At what biaxial strain in the (010) plane does TiWO5 (Pmn2_1) reach a band gap of 1.013 eV, within 0.020 eV? To find out, I run calculations with r2SCAN+rVV10 in VASP 6.6.1. The structures used here come from earlier relaxations with PBEsol. Runs are possible only at the following settings: -1, -0.5, 0, +0.5 and +1 %.

First run: at -1 %, the value is 1.294 eV. The starting point was the extreme setting, and the value it produced was too high. Because no setting lies further out, the remaining candidates are all on one side. Running 0 % gives 1.106 eV. A straight line through the last two runs reaches the target at about +0.49 %. The nearest available setting is +0.5 %, which gives 1.023 eV. This lies within the tolerance of the target, so the search ends here.